**Band gap across crystals that contain chlorine: locating a match**

Task: among 10 crystals that contain chlorine, find one with a band gap of 1.76 eV, within 0.20 eV. The band gap is calculated one candidate at a time with PBEsol in the unnamed plane-wave code.

Candidates and their formation energy, from earlier calculations:

| candidate | structure | formation energy (eV/atom) |
|---|---|---|
| Ag10P2S8ICl3 | Cm | -0.28 |
| Ca4BrClF6 | Pm | -3.51 |
| Li2NiCl4 | Cmmm | -1.36 |
| Cs2Ca2Br3Cl3 | Pmm2 | -2.23 |
| PdSnCl6 | R-3 | -0.70 |
| La2BrCl5 | Pm | -2.46 |
| KLiMnCl6 | P312 | -1.39 |
| ScCu2N2Cl | P-6m2 | -0.37 |
| RbFeCl4 | P4/mmm | -1.15 |
| Th2BrN2Cl | P4mm | -2.15 |

The choice rests on earlier results for crystals that contain chlorine. There, the band gap is mostly smaller where the formation energy is higher. Starting with RbFeCl4 gives 0.44 eV. To bring the value up, the next candidate has a lower formation energy: Th2BrN2Cl (-2.15 eV/atom). It returns 2.32 eV. To bring the value down, the next candidate has a higher formation energy: KLiMnCl6 (-1.39 eV/atom). It returns 1.68 eV. This is the crystal that was looked for.